**The change in volume per atom of point defects in crystals that contain oxygen: locating a target value**

The task is to find, among 11 point defects in crystals that contain oxygen, a crystal whose change in volume per atom is 2.183 %. A deviation of 0.200 % is allowed. The calculations use HSE06 in the unnamed plane-wave code, one crystal after another. Start with what is known. Earlier calculations give the following distances to the site's neighbours for the candidates.

| candidate | crystal structure | defect | mean distance to neighbours (Å) |
|---|---|---|---|
| CaV2O5 | Pmmn | S-doped, cell of 32 atoms | 2.065 |
| AlBiO3 | R3c | 12.5% Sb | 2.377 |
| LiNbO3 | R3c | 7.14% Te | 2.040 |
| Ba2LaRuO6 | P-1 | S-doped, cell of 40 atoms | 2.303 |
| Ba3SrTa2O9 | P6_3/m | Se-doped, cell of 30 atoms | 2.803 |
| MgTi2O5 | Cmcm | V-doped, cell of 48 atoms | 1.953 |
| SiO2 | P4_2/mnm | Cr-doped, cell of 48 atoms | 1.858 |
| CaTiO3 | Pnma | P-doped, cell of 40 atoms | 2.315 |
| PbTiO3 | P4mm | Pt-doped, cell of 30 atoms | 1.988 |
| MgO | rock salt | Pt-doped, cell of 54 atoms | 2.229 |
| TaBiO4 | P-1 | Zr-doped, cell of 24 atoms | 2.101 |

What do earlier results tell us? For point defects in crystals that contain oxygen, the change in volume per atom is mostly larger when the distance to the site's neighbours is larger. We pick candidates with this in mind.

The search begins with Cr-doped SiO2, which gives 1.184 %. The value falls short of the target. Next is V-doped MgTi2O5, with a larger distance to the site's neighbours, namely 1.953 Å. The calculation gives −0.238 %. The value for V-doped MgTi2O5 went away from the target. The distance to the site's neighbours is clearly not the only factor. The search continues. We are too low. A crystal with a larger distance to the site's neighbours should help. Pt-doped MgO has 2.229 Å and gives 1.483 %. Draw a straight line through the last two points. It meets the target near a distance to the site's neighbours of 2.341 Å. The closest remaining candidate is P-doped CaTiO3 (2.315 Å). The result is 5.531 %. By a linear estimate, the target needs a distance to the site's neighbours of about 2.244 Å. The nearest crystal left is S-doped Ba2LaRuO6, with 2.303 Å. Its value is 2.309 %. So this is the crystal we wanted. The search took five runs.